For MgHfZnSnO6 (R3), the strain along [0001] under uniaxial stress is varied until the density comes within 0.01 g/cm³ of 7.08 g/cm³, with each setting calculated in VASP at the PBEsol level. No setting other than -1.2, 0, +1.2 and +2.4 % can be used in a run.

At +2.4 %, a value of 7.00 g/cm³ is obtained in the first run. So far the result is too low. It is known that stretching a crystal usually lowers its density. The search is therefore moved to 0 %, and 7.08 g/cm³ is obtained. This result is accepted as within the tolerance, and the search is concluded.